**The biaxial strain in the (100) plane at which ZrPtS4 (P2/m) reaches the wanted mean nearest-neighbour distance**

The mean nearest-neighbour distance of ZrPtS4 (P2/m) should come to 2.459 Å, within 0.001 Å. I searched for the biaxial strain in the (100) plane that does this, using rev-vdW-DF2 in CP2K 2026.2. The calculations can only be done at -3, -2, -1 and 0 %, so those are the values to pick from.

The first run, at -3 %, gave 2.452 Å. We are too low at this point. It is known that stretching a crystal usually moves its atoms apart. That points to -2 %, which gives 2.455 Å. From the last two runs, a linear estimate gives roughly -0.7 %. So I ran -1 %, the nearest setting. That gave 2.459 Å. This lies within the tolerance of the target. The search took three runs.